### Searching crystals that contain hafnium for a given band gap

In this exercise we search among 10 crystals that contain hafnium for one whose band gap is 2.235 eV within 0.100 eV. Each candidate is calculated in turn with r2SCAN+rVV10 in VASP 6.6.1. Before these calculations, the structures were relaxed with PBEsol, a different method.

Before any calculation, the mean atomic mass of all candidates is known. It is listed below.

```
candidate,structure,mean atomic mass (u)
HfTi2PbO6,P4/mmm,58
HfPbO3,Pnma,87
HfGe3O8,P2/m,44
Hf3P2S3,P-62m,87
ZrHf2CN2,C2/m,81
Mg2Hf,cubic Laves,76
HfCdB2O6,R-3,41
HfGeO4,I-4m2,53
ZrHf2TiO8,C2/m,52
HfTiO4,P2_1,48
```

For crystals that contain hafnium, earlier results indicate that mean atomic mass and band gap mostly run against each other. A higher mean atomic mass tends to mean a smaller value of band gap, and we let this steer the search.

We start with HfCdB2O6, for which the calculation gives 4.619 eV. Since the result is too high, we choose HfTi2PbO6, whose mean atomic mass of 58 u is higher. The calculation gives 0.000 eV. The value lies below the target, so the next candidate should have a lower mean atomic mass. We take HfGe3O8, with 44 u, and obtain 2.186 eV. This crystal is therefore the one we were looking for.